## Search over strain along [110] under uniaxial stress for a prescribed volume per atom of GaIn3As4 (P-43m)

The question is at which strain along [110] under uniaxial stress the volume per atom of GaIn3As4 (P-43m) equals 25.924 Å³, to within 0.030 Å³. It is answered by LDA calculations carried out in VASP 6.6.1. Runs are available only at the following settings: -4.5, -3, -1.5 and 0 %.

Run 1, at 0 %: 26.095 Å³.

The current result is too high. It is known that stretching a crystal usually gives it more volume. Accordingly, −1.5 % is chosen next. Result: 25.933 Å³.

The tolerance is met. No further runs are made.